# A search for a set effective electron mass across crystals of space group I-42m

Goal: pick, from 12 crystals of space group I-42m, a crystal with an effective electron mass of 0.731 mₑ within 0.020 mₑ. The effective electron mass comes from PBEsol runs in SIESTA 5.4.2, one candidate at a time. We relax all structures with PBE before these calculations.

We already know the band gap of each candidate from earlier calculations, listed here.

| candidate | band gap (eV) |
|---|---|
| Zr3HfSe8 | 0.5 |
| LiMn2InTe4 | 1.2 |
| LaYAl2O6 | 3.6 |
| Zr3HfS8 | 0.8 |
| SrCaHf2O6 | 4.1 |
| LaAl2BiO6 | 2.4 |
| LaLuAl2O6 | 3.8 |
| Zr3HfO8 | 4.0 |
| NaMn2InTe4 | 1.1 |
| ZrHf3O8 | 4.3 |
| Hf3SnO8 | 3.5 |
| Mn2InCuTe4 | 0.8 |

Earlier results for crystals of space group I-42m show that a larger band gap mostly goes with a larger effective electron mass. This guides the choice of the next candidate. The first calculation, for Zr3HfSe8, returns an effective electron mass of 0.197 mₑ. Below target. Next comes LaLuAl2O6, with a larger band gap (3.8 eV), and the result is 0.722 mₑ. This crystal satisfies the target of 0.731 mₑ within the tolerance, and the search closes after two runs.